**Target mean nearest-neighbour distance of Al2O3 (R-3c) by varying the biaxial strain in the (0001) plane**

At which biaxial strain in the (0001) plane does the mean nearest-neighbour distance of Al2O3 (R-3c) reach 1.8462 Å, within 0.0010 Å? Calculations with HSE06 in VASP answer this. The calculations are limited to -2.25, -1.5, -0.75 and 0 %.

A first calculation at 0 % yields 1.8543 Å. Because stretching a crystal usually moves its atoms apart, a result that is too high points to -0.75 %. That run gives 1.8461 Å. That is within tolerance, so no further run is needed. The search took two runs.